We looked for a crystal among 9 crystals of 5 elements whose minimum direct gap is 4.046 eV, with a tolerance of 0.100 eV. Each candidate was calculated in turn with HSEsol in VASP 6.6.1. For the crystal structures we relied on a previous relaxation done with PBE. We already have the mean atomic mass for all candidates. It is given in the following table.

\begin{tabular}{lrr}
\hline
candidate & structure & mean atomic mass (u) \\
\hline
CsScWMoO8 & P3m1 & 49 \\
NaH6SO6F & R3 & 12 \\
TiSi2GeN4O2 & P1 & 26 \\
Mg4Si2GeSnN8 & P1 & 29 \\
CaTi2PbSO5 & Amm2 & 46 \\
NaTeH6O6F & R3 & 18 \\
CaTi2PbTeO5 & Amm2 & 55 \\
NaH6SeO6F & R3 & 15 \\
CsRbHf2Cu2N4 & I-42m & 76 \\
\hline
\end{tabular}

For crystals of 5 elements, a higher mean atomic mass usually goes along with a smaller minimum direct gap, based on earlier results. This helped us choose the next candidate. We started with CaTi2PbTeO5, which gives 0.589 eV. That falls short of the target. Moving to a lower mean atomic mass, we tried NaH6SeO6F at 15 u, which gives 5.329 eV. Following a straight line through the last two points, the target should be at a mean atomic mass of roughly 26 u. TiSi2GeN4O2 (26 u) is the closest remaining candidate, and it gives 4.109 eV. This crystal fits the target of 4.046 eV, and the search ends after three runs.